# Crystals of space group P6_3/mmc: picking a crystal by its formation energy

Among 12 crystals of space group P6_3/mmc, you look for a formation energy of -2.62 eV/atom, with a tolerance of 0.10 eV/atom. The calculations run one by one in VASP with PBE+U. The table gives the mean atomic mass, already known, for every candidate.

```
candidate    mean atomic mass (u)
GdCrGe3                     85.43
Mg2CrGaO5                   27.81
Cs2KCr2F9                   41.42
EuNiPt2Ge2                 124.35
GdLu2Fe7Si2                 79.52
Cs3Mg2NiF9                  45.13
Gd2MgAl3                    69.96
GdZrPt6                    177.37
RbK2Ni3F9                   34.05
CrGaNi2O5                   35.46
Gd2DyCo7C2                  76.13
Gd3Ni7BP                    77.03
```

Earlier results for crystals of space group P6_3/mmc show that a higher mean atomic mass mostly goes with a higher formation energy. We use this to choose the next candidate.

Gd2DyCo7C2 comes first, with a formation energy of -0.19 eV/atom. Since the value exceeds the target, Mg2CrGaO5 comes next, with a lower mean atomic mass of 27.81 u. It gives -2.61 eV/atom. The value is close enough to -2.62 eV/atom, so this crystal is the answer.